The task is to find the biaxial strain in the (0001) plane that brings the band gap of Al2GaN3 (P3m1) to 4.696 eV, within 0.020 eV. Each run is a PBE0@PBE calculation in GPAW. The geometries come from an earlier relaxation with PBE. Only the settings 0, +1, +2 and +3 % are open to us.

The search starts at 0 %, which gives 4.797 eV. The search starts at the edge of the range of settings. That first value is already too high. So every remaining candidate lies on one side. Next comes +1 %. The result is 4.700 eV. This falls within the tolerance. No further runs are needed.